**Screening films with (11-20) faces for a target surface energy**

We have 10 films with (11-20) faces and want the one with a surface energy of 1.376 J/m², allowing 0.050 J/m². The surface energy is calculated with PET-OMat-S in UPET for one candidate at a time. The table below lists the mean nearest-neighbour distance for each candidate, taken from earlier calculations.

```
candidate           crystal structure    film  mean nearest-neighbour distance (Å)
Ca3SeS2(11-20)                  P-6m2   4.0 Å                               2.6810
Pb5Se2S3(11-20)                  R-3m   8.5 Å                               2.7998
CoCuSi4(11-20)                   R-3m   7.7 Å                               2.3228
TiAlCu(11-20)                    P3m1   5.6 Å                               2.5454
AlGaIn2P4(11-20)                 P3m1  10.1 Å                               2.4285
Al2AsP(11-20)                     R3m   5.9 Å                               2.3794
AlGa2As3(11-20)                  P3m1   6.1 Å                               2.4712
AgBiAsI(11-20)                   P3m1   4.3 Å                               2.5968
Al2In3Sb4As(11-20)                R3m   4.4 Å                               2.6643
Fe2Ni2AsP(11-20)                 R-3m   5.6 Å                               2.2309
```

We pick candidates with one trend in mind. In earlier results for films with (11-20) faces, a larger mean nearest-neighbour distance mostly came with a lower surface energy.

1. We start with CoCuSi4(11-20). Its surface energy is 1.113 J/m².
2. Too low. Next is Fe2Ni2AsP(11-20), whose mean nearest-neighbour distance is smaller, at 2.2309 Å. Its result is 1.374 J/m².

That meets the target of 1.376 J/m² within the tolerance, so this is the crystal we wanted.